# A search among crystals that contain chlorine for a prescribed Fermi velocity

Objective: one of 14 crystals that contain chlorine with a Fermi velocity of 6.261 ×10⁵ m/s, to within 0.200 ×10⁵ m/s. Method: PBEsol in VASP, one candidate per run. Previously calculated mean nearest-neighbour distances for all candidates are as follows.

| candidate | mean nearest-neighbour distance (Å) |
|---|---|
| Au2BrCl (Amm2) | 2.745 |
| Ni2NCl (P3m1) | 1.907 |
| Bi2SbCl (R-3m) | 3.081 |
| Al2SbCl (R-3m) | 2.825 |
| CdSnSbCl (Amm2) | 2.960 |
| Ni2PCl (P3m1) | 2.146 |
| Fe2AsCl (P-6m2) | 2.386 |
| KTiPCl (R3m) | 2.668 |
| RbCl3 (I4/mmm) | 2.979 |
| Mn2NCl (P3m1) | 1.948 |
| Ni2NCl (P-4m2) | 1.959 |
| MgCoAsCl (P3m1) | 2.308 |
| LuYPCl (R3m) | 2.693 |
| BaHfPCl (R3m) | 2.730 |

Earlier results for crystals that contain chlorine show that a larger mean nearest-neighbour distance mostly accompanies a higher Fermi velocity. This trend guides the choice of candidates.

Initial candidate: CdSnSbCl, with 7.420 ×10⁵ m/s. This is above the target, so the next candidate has a smaller mean nearest-neighbour distance: Au2BrCl, with a mean nearest-neighbour distance of 2.745 Å. It gives 3.654 ×10⁵ m/s. Assuming a straight line through the last two results, the target lies at a mean nearest-neighbour distance of about 2.894 Å. Al2SbCl (2.825 Å) is closest and yields 5.012 ×10⁵ m/s. The search ends without a match. Based on the results so far and the rule guiding the search, the sought crystal should have a mean nearest-neighbour distance between 2.825 Å and 2.960 Å, but none of the untried candidates falls in this range. The closest result is that of CdSnSbCl, with 7.420 ×10⁵ m/s.